This search concerns TiO2 (I4_1/amd): which pressure brings its lattice parameter a to 3.7522 Å, within 0.0010 Å? Each run is a calculation with PBEsol in VASP. Only the settings 0, 3, 6, 9 and 12 GPa are available for runs.

A first run is made at 0 GPa. It gives 3.7733 Å. As pressure usually shortens the lattice parameters, and the present result is too high, the setting 6 GPa lies on the appropriate side. Its run gives 3.7578 Å.

The last two runs, joined by a straight line, point to about 8.2 GPa. At 9 GPa, the nearest setting available, the result is 3.7520 Å. This agrees with the target of 3.7522 Å within the tolerance. The search stops.